Which pressure brings the density of CdTe (zinc blende) to a set value?

The task is to find the pressure at which CdTe (zinc blende) has a density of 6.822 g/cm³, within 0.050 g/cm³. Calculations with Stillinger-Weber in LAMMPS 22 Jul 2025 provide the answer. For this task, you pick your runs from 0, 1.5, 3 and 6 GPa and from nothing else.

The first run, at 0 GPa, gives 5.788 g/cm³. The current value is too low. From physics we know that pressure raises the density, so 3 GPa is the sensible next choice. It yields 6.354 g/cm³. A straight line through the last two runs reaches the target at about 5.5 GPa. The nearest available setting is 6 GPa, which gives 6.843 g/cm³. The value is within the tolerance, and the search ends after three runs.